The question is: what biaxial strain in the (001) plane brings the volume per atom of KLaTi2O6 (I-42m) to 11.5 Å³, to within 0.1 Å³? The calculations use PBEsol in GPAW. Runs can be done at -1.5, 0, +1.5 and +3 %, and at no other setting.

We start at 0 %. The result is 11.8 Å³. The next run uses −1.5 % and gives 11.5 Å³. This choice follows from two facts: the value so far is too high, and stretching a crystal usually gives it more volume. This is within the tolerance, so the search ends.